Search among 12 crystals of space group Pmm2 for a minimum optical phonon frequency of 98.4 cm⁻¹ (tolerance 5.0 cm⁻¹). Each candidate run separately, r2SCAN in the unnamed plane-wave code. From earlier calculations, bulk modulus is already available for each candidate:

| candidate | bulk modulus (GPa) |
|---|---|
| AlInAsP | 73 |
| Al5InAs6 | 73 |
| Si7Sn | 87 |
| Ca2In2O5 | 96 |
| Ca2TiSnO6 | 133 |
| Al2GaInSb4 | 52 |
| In6Sb3AsP2 | 52 |
| Al5InP6 | 87 |
| TaGaCd2Bi4 | 40 |
| VW2MoC4 | 360 |
| TaW2MoC4 | 365 |
| TiWC2 | 284 |

Among crystals of space group Pmm2, those with a higher bulk modulus have mostly had a higher minimum optical phonon frequency in earlier results, so the search uses bulk modulus as a guide.

Run 1, Al2GaInSb4: minimum optical phonon frequency 47.0 cm⁻¹.

Below target, so higher bulk modulus next: Ca2TiSnO6, bulk modulus 133 GPa, gives 67.8 cm⁻¹.

Linear estimate puts the bulk modulus at about 252 GPa, so TiWC2 (284 GPa) is next. It gives 133.4 cm⁻¹.

Result of the search: none. The target was 98.4 cm⁻¹, and the results together with the guiding rule narrowed the bulk modulus of the wanted crystal to the range 133 GPa to 284 GPa. The untried candidates all lie outside it. Of the three runs made, the one for Ca2TiSnO6 came nearest, with 67.8 cm⁻¹.